Using PBEsol in VASP, we seek the biaxial strain in the (0001) plane for which the in-plane stress of AlAgS2 (P3m1) comes to 4.06 GPa, allowing a tolerance of 0.50 GPa. Runs were possible at -3, -1.5, +1.5 and +3 % and at no other settings, which limits the question to these points.

Starting at −3 %, the calculation returns −5.22 GPa. The value so far was too low. Because more stretching needs more tensile stress, the next run used +1.5 %, which gave 2.16 GPa. A straight line through the last two runs reaches the target at about +2.7 %. The nearest available setting is +3 %, which gives 4.05 GPa. That is close enough to the target of 4.06 GPa, and the search is complete after three runs.